Calculations with PBE in GPAW 26.7.0 serve to find the biaxial strain in the (001) plane at which the mean nearest-neighbour distance of TiAl6W (P4/mmm) equals 2.680 Å within 0.003 Å. No settings other than -2.4, -1.6, -0.8 and 0 % were accessible to the calculations.

A first calculation at 0 % gives 2.703 Å.

The result is too high, and because stretching a crystal usually moves its atoms apart, the search moves to -0.8 %, where the value is 2.681 Å.

The result meets the target of 2.680 Å within the tolerance, so the search stops here.